At which share of In replaced by Al does the mean nearest-neighbour distance of In2O3 (C2/m) come to 1.86 Å, within 0.01 Å? This is determined from PBE calculations carried out in VASP. The available runs are restricted to 0, 25, 50, 75 and 100 %, and no intermediate settings can be computed.

Starting at 25 %, the calculation returns 2.01 Å.

This is too high, and a single run does not show in which direction to move. A second run is therefore made at 0 %, giving 2.11 Å.

Since the last step went the wrong way, the setting is moved to the opposite side, to 75 %, where the value is 1.83 Å.

With the target between the values obtained at 25 % and 75 %, the next calculation is made at 50 %, yielding 1.86 Å.

This value meets the target of 1.86 Å within the tolerance, and no further run is needed.